## Finding a crystal with a wanted maximum zone-centre phonon frequency without LO shift among crystals of three elements

We want to find, among 11 crystals of three elements, one with a maximum zone-centre phonon frequency without LO shift of 3678.0 cm⁻¹ give or take 20.0 cm⁻¹. Each candidate is calculated in turn using Quantum ESPRESSO with PBEsol. Here is the volume per atom for each candidate, as found in earlier calculations.

| candidate | structure | volume per atom (Å³) |
|---|---|---|
| RbYTe2 | R-3m | 35.9 |
| TiNbMo2 | Heusler | 15.8 |
| Ta2NbN3 | P-6m2 | 10.6 |
| YH3O3 | P6_3 | 8.3 |
| WMoN2 | Pmm2 | 10.0 |
| NbWMo2 | Heusler | 15.8 |
| Y2TeO2 | I4/mmm | 18.6 |
| GaIn2P3 | P3m1 | 23.6 |
| AgPtMo6 | Pm-3 | 15.3 |
| TiZnCu2 | Heusler | 12.8 |
| Zr2TaSi2 | P4/mbm | 17.2 |

Previous results for crystals of three elements show maximum zone-centre phonon frequency without LO shift mostly decreasing as volume per atom increases, so the candidates are chosen with that in mind.

The first candidate is RbYTe2, and its maximum zone-centre phonon frequency without LO shift comes out at 179.8 cm⁻¹. That is too low, so we move to a crystal with a smaller volume per atom: WMoN2, at 10.0 Å³. It gives 584.7 cm⁻¹. Since we fell short, the next choice is YH3O3, with a smaller volume per atom of 8.3 Å³. Its result is 3678.3 cm⁻¹. That matches 3678.0 cm⁻¹ within the tolerance, so this crystal is the one, found after three runs.